The question was at which strain along [010] under uniaxial stress the density of IrRu4 (Cm) came to 14.82 g/cm³, within 0.02 g/cm³. This was answered by PBEsol calculations in VASP 6.6.1. We could run the calculations at -3, -1.5, 0, +1.5 and +3 %, and at no other settings.

Started at 0 %. Result: 14.71 g/cm³.

Result too low. Because stretching a crystal usually lowers its density, the search moved to -3 %, which returned 14.95 g/cm³.

A straight line through the last two runs reached the target at about -1.4 %. The nearest available setting was -1.5 %, which gave 14.83 g/cm³.

This result was close enough to the target of 14.82 g/cm³, within the tolerance, and the search was finished.